Which of 10 crystals of space group Pm-3m has a bulk modulus of 13.3 GPa, within 2.0 GPa? We compute the bulk modulus one candidate at a time with PBEsol in VASP.

The table lists the volume per atom of each candidate, taken from earlier calculations.

| candidate | volume per atom (Å³) |
|---|---|
| Cs4Cl3F | 38.4 |
| Sn4As3P | 22.8 |
| Sc4Sb3As | 23.4 |
| K4Cl3F | 28.3 |
| Sr3CaO4 | 16.2 |
| Ca3AsI3 | 33.2 |
| La3AlP | 33.4 |
| Sr4Se3O | 27.3 |
| RbK3I4 | 44.7 |
| K8Te3Se | 42.3 |

Among crystals of space group Pm-3m, a larger volume per atom has mostly gone with a lower bulk modulus in earlier results. The choice follows this. The first candidate is La3AlP, with a bulk modulus of 52.0 GPa. Above the target, hence RbK3I4 next, whose volume per atom of 44.7 Å³ is larger. Result: 11.9 GPa. The result is within tolerance, so this is the crystal sought, and the search ends after two runs.